The question here is which strain along [100] under uniaxial stress gives ZrHfAs2P2 (Pm) a density of 7.560 g/cm³, within 0.009 g/cm³, and we settled it with PET-MAD-S 1.6 calculations in UPET. The available runs are restricted to -2.4, -1.2, 0, +1.2 and +2.4 %, and intermediate settings were not computed.

The search began at 0 %, where the value is 7.465 g/cm³. So far the result is too low. Because stretching a crystal usually lowers its density, the search continued with -1.2 % and obtained 7.510 g/cm³. A straight line through the last two runs reaches the target at about -2.5 %. The nearest available setting is -2.4 %, which gives 7.555 g/cm³. This lies within the tolerance around the target of 7.560 g/cm³, so the search ends after three runs.